### Search for the share of Ti replaced by Si at which BaTiO3 (R3m) reaches a target distance to the site's neighbours

It is to be determined at which share of Ti replaced by Si the distance to the site's neighbours of BaTiO3 (R3m) reaches 2.0155 Å, within 0.0030 Å. This is answered by calculations with r2SCAN in the unnamed code. Runs are possible at the following settings only: 0, 7.14, 11.11 and 25 %.

At 25 %, a value of 2.0801 Å is obtained in the first run.

With the first run made at a limit of the range and its value too high, settings on only one side are left for consideration. 7.14 % is selected next. The result is 2.0267 Å.

From a linear estimate based on the last two results, the target is expected near 3.4 %. The closest setting that can be used is 0 %, where 2.0175 Å is obtained.

The search therefore ends, the target of 2.0155 Å having been reached within the tolerance after three runs.